The aim is to find, among 11 selenium-doped crystals, one with a change in volume per atom of 7.274 % within 0.300 %. Candidates are calculated one after the other with PBEsol in the unnamed code.

The table below lists the distance to the site's neighbours of each candidate from earlier calculations.

| candidate | crystal structure | defect | mean distance to neighbours (Å) |
|---|---|---|---|
| AlIn3BiAs3 | Amm2 | Se-doped, cell of 32 atoms | 2.686 |
| Mg2GeO4 | spinel | Se-doped, cell of 56 atoms | 2.187 |
| MgV2O6 | C2/m | Se-doped, cell of 54 atoms | 2.609 |
| ZnCd2Hg3Te3S3 | Cm | Se-doped, cell of 36 atoms | 2.430 |
| Ba2SnO4 | I4/mmm | Se-doped, cell of 35 atoms | 2.487 |
| Ta2W2CN3 | P3m1 | Se-doped, cell of 32 atoms | 2.378 |
| BeO | P4_2/mnm | Se-doped, cell of 32 atoms | 2.030 |
| CuPN2 | I-42d | Se-doped, cell of 40 atoms | 2.207 |
| CaSnO3 | R-3 | Se-doped, cell of 40 atoms | 2.593 |
| GeN2 | Pa-3 | Se-doped, cell of 24 atoms | 1.785 |
| CN | Pnnm | Se-doped, cell of 64 atoms | 1.920 |

Since earlier results for selenium-doped crystals mostly pair a larger distance to the site's neighbours with a smaller change in volume per atom, the candidates are chosen accordingly. We start with Se-doped ZnCd2Hg3Te3S3, which gives 0.706 %. This is too low, so a crystal with a smaller distance to the site's neighbours is next: Se-doped GeN2, with a distance to the site's neighbours of 1.785 Å. It gives 10.744 %. A linear estimate from the last two results places the target near a distance to the site's neighbours of 2.008 Å. The closest remaining candidate is Se-doped BeO, at 2.030 Å, with 7.399 %. With a result inside the tolerance, this is the crystal sought, found after three runs.